To find the biaxial strain in the (001) plane at which TaMo3Se2S6 (Pm) has a strain normal to the plane of −0.34 % (within 0.06 %), I ran a series of PBE+D3(BJ) calculations with the unnamed code. The calculations can only be done at -2, -1, +1 and +2 %, not at values in between.

A first calculation at −1 % comes out at 0.34 %. At this point the result is too high. We know that a crystal that is stretched in a plane usually gets thinner across it, so the search moves to +1 %, and that run gives −0.30 %. The result is within the tolerance, which ends the search after two runs.